Which of these 13 crystals that contain cadmium reaches a formation energy of -0.759 eV/atom? A miss of up to 0.030 eV/atom is allowed. We compute the formation energy of one candidate after another, using PBE in VASP 6.6.1. The table shows the mean nearest-neighbour distance for every candidate, taken from earlier calculations.

```
candidate             mean nearest-neighbour distance (Å)
CdNiS2 (R3m)                                         2.32
MnCdTe2 (I-42d)                                      2.77
CdNi2O4 (I4_1/amd)                                   1.98
Zn3CdTeSe2S (Cmm2)                                   2.48
ZnCd2SnO4 (P4mm)                                     2.16
Cd2HgSeS2 (Imm2)                                     2.60
Zn6CdHgSe8 (Cm)                                      2.51
CdSnSe2 (P4/mmm)                                     2.95
Be4CdSe4S (Imm2)                                     2.23
GaInCd2O5 (P6_3/mmc)                                 2.11
CdPbTe2 (I4/mcm)                                     3.05
CdHgTeS (P-4m2)                                      2.68
Cd4TeSe2S (Pmm2)                                     2.65
```

Earlier work on crystals that contain cadmium helps here. In those crystals, the formation energy mostly rises as the mean nearest-neighbour distance rises. So we pick candidates accordingly.

We begin with Zn3CdTeSe2S. It gives -0.615 eV/atom. A smaller mean nearest-neighbour distance should bring the value down. So we try CdNiS2, at 2.32 Å. The result is -0.312 eV/atom. CdNiS2 does not follow the rule of thumb. Its result is further from the target. Other things besides the mean nearest-neighbour distance matter, so we press on. A smaller mean nearest-neighbour distance should bring the value down. So we try CdNi2O4, at 1.98 Å. The result is -0.850 eV/atom. The last two results, joined by a straight line, point to a mean nearest-neighbour distance of roughly 2.04 Å. Next: GaInCd2O5 (2.11 Å), result -1.372 eV/atom. So GaInCd2O5 moved us away from the target. The rule of thumb fails here, and the mean nearest-neighbour distance is not the whole story. The search goes on. A larger mean nearest-neighbour distance should bring the value up. So we try Be4CdSe4S, at 2.23 Å. The result is -0.752 eV/atom. This crystal meets the target of -0.759 eV/atom. The search is complete.